Bi3SbSe6 (single layer): the strain along the line at right angles to a shortest lattice vector under uniaxial stress that gives a chosen band gap

At which strain along the line at right angles to a shortest lattice vector under uniaxial stress does the band gap of Bi3SbSe6 (single layer) reach 0.54 eV, within 0.01 eV? Calculations with PBEsol in VASP answer this. Calculations can be done at -1, 0, +1 and +2 % and at no other setting.

A first calculation at 0 % yields 0.66 eV. Too high as it stands, the result leaves the direction open, so a second run is made at -1 %, giving 0.72 eV. The last two runs, joined by a straight line, point to about +2.0 %. At +2 %, the nearest setting available, the result is 0.54 eV. This is within the tolerance, and the search ends.

The table below lists every run described above, in the order in which it was made.

\begin{tabular}{lr}
\hline
strain (\%) & band gap (eV) \\
\hline
0 & 0.66 \\
-1 & 0.72 \\
2 & 0.54 \\
\hline
\end{tabular}